Which of 13 crystals of three elements has a minimum direct gap of 1.314 eV, within 0.300 eV? Each candidate is calculated in turn. The calculations use HSE06@PBE in GPAW. The geometries were not relaxed in these runs. They had been relaxed with r2SCAN before. The table below gives the known mean atomic mass of each candidate.

```
candidate                  mean atomic mass (u)
K6ZnS4 (P6_3mc)                           38.93
Ge2SnTe3 (Cm)                            107.80
CaSnO3 (cubic perovskite)                 41.36
RbNaF2 (P4/mmm)                           36.61
MgHg2S3 (P3m1)                            86.94
Cd3TeSe2 (P6_3mc)                        103.80
SrCd2As2 (P-3m1)                          92.46
LuGaO3 (P6_3/mmc)                         58.54
BaTeF6 (Fdd2)                             47.36
Si5SnC6 (C2)                              27.60
Si5GeC6 (P3m1)                            23.76
B3P2N (Imm2)                              18.06
TaRhO4 (I4_1md)                           57.98
```

Among crystals of three elements, a higher mean atomic mass mostly goes with a smaller minimum direct gap. Earlier results show this. The choice of candidate follows from it.

SrCd2As2 is calculated first. Its minimum direct gap is 0.790 eV.

Too low. The next pick is MgHg2S3, whose mean atomic mass is lower, at 86.94 u. The result is 1.151 eV.

It matches the target of 1.314 eV. The search stops after two runs.